Target change in volume per atom for CsLuBr2Cl2 (R3m): search over pressure

At which pressure does the change in volume per atom of CsLuBr2Cl2 (R3m) reach -1.78 %, within 0.20 %? We answer this with PBEsol calculations in GPAW. Calculations can be done at 0.5, 1, 1.5 and 2 GPa only, which sets the resolution of the answer.

Starting from 1 GPa, the calculation returns -3.57 %. Too low, but a single run does not tell us the direction. At 1.5 GPa the result is -5.09 %.

The straight line through the last two results meets the target at roughly 0.41 GPa. Running at the nearest setting, 0.5 GPa, gives -1.89 %. With this, the target is met and the search is complete.